Adjustment of biaxial strain in the (001) plane to reach the required density of Au4PbBi (F-43m)

The task was to find the biaxial strain in the (001) plane at which the density of Au4PbBi (F-43m) reached 14.89 g/cm³, within 0.01 g/cm³. This was determined with MACE-MPA-0 calculations in MACE. Runs were restricted to -1.6, -0.8, 0, +0.8 and +1.6 %.

Run one was done at 0 % and gave 14.85 g/cm³.

It was known that stretching a crystal usually lowers its density. As the current value was too low, the search moved to -0.8 %, which gave 14.89 g/cm³.

This satisfied the target value, 14.89 g/cm³, within the tolerance. The search was stopped after two runs.